Using r2SCAN in VASP 6.6.1, the mean nearest-neighbour distance is calculated for candidates from a set of 12 crystals that contain strontium, one after another, until one reaches 2.658 Å within 0.040 Å.

Before the search, the mean atomic mass of all candidates is known. The values are given below.

```
candidate    structure  mean atomic mass (u)
Sr2InPd2          C2/c                   101
SrZn2Sb2         P-3m1                    92
SrSnBi2         I4/mmm                   156
SrCaSn2O6         Imm2                    46
Cs2Sr2BrCl5     I4/mmm                    70
BaSrRu2O6       P4/mmm                    52
BaSrS3          I4_1md                    64
SrCu7O12          Im-3                    36
SrCa2AsN        P4/mmm                    51
SrSn2           P6/mmm                   108
Sr3Zr3In2C2      P-4m2                    79
Ba3SrSn2O8        Amm2                    62
```

Among crystals that contain strontium, a higher mean atomic mass has mostly gone with a larger mean nearest-neighbour distance in earlier results, and the search makes use of this. For the first candidate, SrSn2, the calculated mean nearest-neighbour distance is 3.160 Å. Since the result is above the target, a crystal with a lower mean atomic mass is chosen next. This is Cs2Sr2BrCl5, whose mean atomic mass is 70 u, and its result is 3.084 Å. The result lies above the target, so the search turns to SrCu7O12, whose mean atomic mass of 36 u is lower. Its calculated value is 1.915 Å. The last two results, joined by a straight line, indicate a mean atomic mass of about 58 u. The next candidate is therefore Ba3SrSn2O8, whose mean atomic mass of 62 u is closest, and the calculation gives 2.216 Å. Because the last result is too low, the search moves to a crystal with a higher mean atomic mass, namely BaSrS3 (64 u). The result is 2.670 Å. This is close enough to the target of 2.658 Å, and the search among the crystals ends here.